# A search among crystals of three elements for a specified heat capacity at 300 K

This brief records a search among 12 crystals of three elements for a heat capacity at 300 K of 22.04 J/(K·mol of atoms) (tolerance 0.30 J/(K·mol of atoms)). Each candidate is calculated in turn with UPET at the PET-OMAD-S level.

For each candidate, the volume per atom has already been calculated. These values are as follows.

| candidate | structure | volume per atom (Å³) |
|---|---|---|
| ScTi3Ru4 | Im-3m | 14.5 |
| Y3MgTl2 | P-3m1 | 26.0 |
| InAlN2 | R3m | 12.9 |
| HfAlPd2 | Heusler | 16.0 |
| HfSiO4 | I4_1/amd | 10.7 |
| Cu4IBr3 | P-43m | 22.9 |
| Al2SbAs | P3m1 | 25.9 |
| CdPtF6 | R-3 | 14.0 |
| Ta3NbP4 | C2 | 15.5 |
| Li2InAu | F-43m | 16.7 |
| LiCu2Ge | Heusler | 12.2 |
| Li2GaIr | F-43m | 12.9 |

For crystals of three elements, previous results indicate that the heat capacity at 300 K is mostly higher where the volume per atom is larger. The choice of candidates is guided accordingly.

The search starts with Y3MgTl2, and the result is 24.77 J/(K·mol of atoms). Being too high, the last result points to a smaller volume per atom. Cu4IBr3, with 22.9 Å³, is calculated next and gives 24.54 J/(K·mol of atoms). The last value being too high, Li2InAu follows, with a smaller volume per atom of 16.7 Å³. It returns 23.44 J/(K·mol of atoms). Since the value exceeds the target, the next candidate has a smaller volume per atom. This is CdPtF6 (14.0 Å³), which yields 20.94 J/(K·mol of atoms). The straight line through the two most recent results reaches the target near a volume per atom of 15.2 Å³. Ta3NbP4, with 15.5 Å³, is the closest candidate left. Its result is 21.83 J/(K·mol of atoms). With this result inside the tolerance, the crystal is identified and the search stops.